**Which of the crystals of four elements meets the effective electron mass requirement**

We calculate the effective electron mass of 14 crystals of four elements one by one with PBEsol in CP2K until one lands within 0.050 mₑ of 0.373 mₑ. A prior PBE relaxation fixes the structures used here.

We already know the minimum direct gap of each candidate from earlier calculations, listed here.

| candidate | minimum direct gap (eV) |
|---|---|
| Hf2SiGeO8 (C2/m) | 1.4 |
| Al3Ga2BN6 (P3m1) | 2.8 |
| BaSrHf2O6 (Pmm2) | 3.9 |
| ZrSiGeO6 (P2) | 4.5 |
| ZnCdSn2O4 (P4mm) | 1.0 |
| MgZn3Cd2O6 (R3) | 0.5 |
| SrTiAl2O6 (R32) | 2.0 |
| LuScAl2O6 (Pmma) | 3.7 |
| YAl3B2N6 (P3m1) | 2.5 |
| Ca2TaAlO6 (P4/mmm) | 2.3 |
| SrZr2PbO6 (Cm) | 3.7 |
| Mg2HfSiO6 (R3) | 4.8 |
| SrHfAl2O6 (R32) | 3.7 |
| BaSn3Pb2O9 (P4/mmm) | 0.9 |

The choice draws on earlier results for crystals of four elements: where the minimum direct gap is larger, the effective electron mass is mostly larger as well.

1. First, ZrSiGeO6 yields 0.780 mₑ.
2. Too high. The next choice is SrZr2PbO6, with a smaller minimum direct gap of 3.7 eV, and it returns 0.647 mₑ.
3. From the last two results, a linear estimate gives a minimum direct gap of about 2.1 eV. The closest candidate left is SrTiAl2O6 (2.0 eV), which gives 1.267 mₑ.
4. Contrary to the guiding rule, SrTiAl2O6 lands further from the target. The minimum direct gap does not decide the outcome alone, and we go on. To bring the value down, we pick a crystal with a smaller minimum direct gap, MgZn3Cd2O6 at 0.5 eV. It gives 0.106 mₑ.
5. Fitting a straight line to the last two points gives a minimum direct gap of roughly 0.8 eV. Of the remaining crystals, BaSn3Pb2O9 comes closest at 0.9 eV. It yields 0.178 mₑ.
6. To raise the value, we pick a crystal with a larger minimum direct gap, Hf2SiGeO8 at 1.4 eV. It gives 0.377 mₑ.

The result lies within the tolerance, so this is the crystal we look for, found after six runs.